Using PBE in VASP 6.6.1, we look for the thickness of a film with (0001) faces at which the surface energy of TaSi2 (P6_422) equals 2.154 J/m² to within 0.010 J/m². Keep in mind that calculations are available only at 4.4, 6.6, 8.8 and 11 Å, so the answer has to be one of these settings.

Starting at 11 Å, we find 2.358 J/m². Result of the first run, at an extreme setting: too high. Settings on one side are therefore excluded, and 6.6 Å is run next. It gives 2.339 J/m². Not far enough yet. A run further along, at 4.4 Å, yields 2.147 J/m². The result lies within the tolerance, and we are done.